**Finding the share of Cd replaced by Mg that gives Cd4HgSe4S (R3m) the wanted volume per atom**

The task is to find out at which share of Cd replaced by Mg the volume per atom of Cd4HgSe4S (R3m) equals 26.96 Å³, within 0.08 Å³, using calculations with PET-OMAD-S in UPET 0.3.1. The available settings are 0, 37.5, 50, 75 and 100 %, and runs can only be done at these values.

Our first run is at 100 %. It gives 25.93 Å³. Here is what we know so far: the first run used the end of the range, and its value is too low. The remaining settings all lie on one side of it. Trying 50 % next, we get 26.72 Å³.

If we draw a straight line through the last two results, it hits the target at about 35 %. We run the nearest available setting, 37.5 %, and get 26.93 Å³. Good, that lies within the tolerance of the target value. The search ends here.